## The pressure at which TaWMo2Si8 (Cmm2) reaches a target lattice parameter c

The aim is to find the pressure at which the lattice parameter c of TaWMo2Si8 (Cmm2) reaches 9.15 Å, to within 0.01 Å. The lattice parameter c is calculated with SevenNet-l3i5 in SevenNet. Calculations are available only at the following settings: 0, 1.5, 3 and 6 GPa.

The first run, at 0 GPa, gives 9.20 Å.

Because pressure usually shortens the lattice parameters, a value that is too high points the search towards 3 GPa, where the result is 9.15 Å.

This is within the tolerance, and the search ends after two runs.